For SiC (P6_3mc), the task is to find the biaxial strain in the (0001) plane at which the strain normal to the plane comes to -0.71 %, give or take 0.10 %. The runs were done with Tersoff in LAMMPS. Keep in mind that we can only run the calculations at -2, -1, +1 and +2 %, so the answer has to be one of those settings.

A first run at -1 % gives 0.39 %.

The current result is too high, and a crystal that is stretched in a plane usually gets thinner across it. Putting those two together, the next setting to try was +2 %. It gave -0.68 %. Since this is within the tolerance, the search is finished, with two runs in total.